**Adjustment of share of Ti replaced by Hf to reach a specified lattice parameter a for Ti3NbO8 (C2/m)**

A target lattice parameter a of 9.75 Å for Ti3NbO8 (C2/m), within 0.02 Å, is approached by varying the share of Ti replaced by Hf, with each run computed using PBE in SIESTA 5.4.2. Runs could be performed at 0, 33.3, 66.7 and 100 % only.

The search is started at 33.3 %, where 9.50 Å is obtained.

A value below the target is obtained, so a second point is required to establish the trend. At 66.7 %, 9.60 Å results.

Since the target has not yet been reached, the setting is moved further in the same direction to 100 %, where 9.74 Å is obtained.

With this value, the target of 9.75 Å is reached within the tolerance after three runs, and the search was stopped.